Ba2TiPbO6 (Amm2): finding the right biaxial strain in the (001) plane for a target band gap

At which biaxial strain in the (001) plane does the band gap of Ba2TiPbO6 (Amm2) come to 0.927 eV, give or take 0.030 eV? We answer this with LDA+U runs in the unnamed code. The available settings are limited to -1.5, 0, +1.5 and +3 %, and the answer must be sought among these.

First run at 0 %: 0.739 eV.

Too low so far. To see which direction helps, a second run at +1.5 %: 0.553 eV.

From a straight line through the two latest results, the target should be near -1.5 %. At -1.5 %, the closest option, the result is 0.931 eV.

Close enough to 0.927 eV, so we're done.